**Locating a required Young's modulus among crystals that contain cadmium**

Exercise: which of 14 crystals that contain cadmium has a Young's modulus of 55.01 GPa, within 1.00 GPa? The Young's modulus is calculated with PBEsol in VASP 6.6.1, one candidate at a time.

From earlier calculations, the candidates have the following values of mean nearest-neighbour distance.

```
candidate            mean nearest-neighbour distance (Å)
MgCd2Te2S (I-4m2)                                 2.6706
MgCdO2 (R3m)                                      2.0250
Cd3HgS4 (P-4m2)                                   2.5288
MgCd3S4 (P-4m2)                                   2.4958
Zn3CdSeS3 (R3m)                                   2.3713
Cd2HgS3 (P3m1)                                    2.5308
Cd5Se4S (R3m)                                     2.6016
MgZn2CdSe2S2 (P3m1)                               2.4142
Zn3Cd2Se2S3 (R3m)                                 2.3992
Cd4TeS3 (P-4m2)                                   2.5712
Cd2TeS (R-3m)                                     2.8076
Zn3CdSe4 (P3m1)                                   2.4649
ZnCd2SeS2 (P3m1)                                  2.4448
BeCdSeS (R3m)                                     2.2286
```

Use the trend found earlier for crystals that contain cadmium: a larger mean nearest-neighbour distance mostly means a lower Young's modulus. The search begins with MgCd3S4, giving 47.83 GPa. To bring the value up, we choose a smaller mean nearest-neighbour distance. Zn3Cd2Se2S3 has 2.3992 Å and gives 61.71 GPa. A straight line through the last two results puts the target at a mean nearest-neighbour distance of about 2.4458 Å. Of the crystals left, ZnCd2SeS2 comes nearest (2.4448 Å), and it gives 54.51 GPa. This is the one looked for. It agrees with 55.01 GPa within the tolerance.